We require the biaxial strain in the (0001) plane that brings the in-plane stress of Cr2PdRuP4 (P-3m1) to -5.234 GPa (tolerance 0.500 GPa). Runs were made with MACE 0.3.16 at the MACE-MPA-0 level. Only the settings -2.4, -1.2, +1.2 and +2.4 % are available for calculation.

At -1.2 % the result is -2.668 GPa.

With the current result too high, the search moves to -2.4 %, because more stretching needs more tensile stress. The new value is -5.095 GPa. This is within tolerance of the target, so the search ends after two runs.